For PbTiO3 (P4mm), we search for the biaxial strain in the (001) plane that gives a minimum direct gap of 4.49 eV, within 0.01 eV. Each run uses G0W0@LDA in ABINIT 10.8.3. We take the structures from an earlier relaxation with PBE. We can run the calculations only at -1, -0.5, 0, +0.5 and +1 %.

Starting at +0.5 %, we obtain 4.42 eV.

The result falls short, and a single run does not tell us which way to move. A run at 0 % gives 4.37 eV.

From the last two runs, a linear estimate gives about +1.20 %. The nearest setting we can use is +1 %, and it gives 4.49 eV.

That is close enough to the target of 4.49 eV, and the search ends.